## Crystals that contain silicon screened by effective hole mass

Which of 10 crystals that contain silicon has an effective hole mass of 0.718 mₑ, within 0.090 mₑ? Candidates are calculated one by one with PBE in SIESTA 5.4.2.

Candidates and their band gap, from earlier calculations:

| candidate | structure | band gap (eV) |
|---|---|---|
| Cd2SiGeO6 | R-3 | 1.275 |
| SiGe5N8 | R-3m | 1.782 |
| ZnCu4HgSi2Se8 | C2 | 0.312 |
| Hf4SiGeSn2O16 | Pmmm | 1.725 |
| MgZnSiO4 | C2/m | 3.204 |
| Si4GeC5 | R3m | 1.996 |
| HfNiSi | half-Heusler | 0.737 |
| ZrHf2SiO8 | I-4m2 | 4.067 |
| ZrSi2SnO8 | I-4m2 | 2.329 |
| HfSiO4 | P-42_1m | 3.030 |

The choice rests on earlier results for crystals that contain silicon. There, the effective hole mass is mostly larger where the band gap is larger. HfSiO4 comes first, with an effective hole mass of 2.184 mₑ. The last result is above the target, so the search moves to a smaller band gap. Hf4SiGeSn2O16, with 1.725 eV, gives 1.719 mₑ. Too high. A crystal with a smaller band gap comes next: HfNiSi, at 0.737 eV. It gives 0.695 mₑ. That matches 0.718 mₑ within the tolerance, so this is the crystal.